## Screening crystals that contain silicon for a chosen bulk modulus

The question is which of 8 crystals that contain silicon has a bulk modulus of 211.1 GPa. A tolerance of 4.0 GPa is allowed. Each candidate is calculated one at a time with PBEsol in the unnamed plane-wave code.

From earlier calculations we have the following volumes per atom.

```
candidate,volume per atom (Å³)
Ti3NbSi4 (Pmm2),14.85
TiTaMo2Si4 (Pmm2),14.79
TiSiO4 (F-43m),20.54
NbSi3C4 (P3m1),11.22
SnSiO4 (F-43m),22.37
Si2GeSn3N8 (Cm),11.00
Ti3WSi2Ge2 (Pmmm),14.83
ThLaPt4Si4 (Cmmm),17.73
```

Among crystals that contain silicon, a larger volume per atom mostly goes with a lower bulk modulus. Earlier results show this. We use it to pick the next candidate.

1. The first candidate is Ti3NbSi4. Its bulk modulus comes out as 154.7 GPa.
2. Too low. The next candidate needs a smaller volume per atom. We take Si2GeSn3N8, at 11.00 Å³. The result is 215.5 GPa.
3. A straight line through the last two results puts the target at a volume per atom of about 11.28 Å³. Among those left, NbSi3C4 comes nearest, at 11.22 Å³. It gives 211.6 GPa.

This crystal fits. The search is complete after three runs.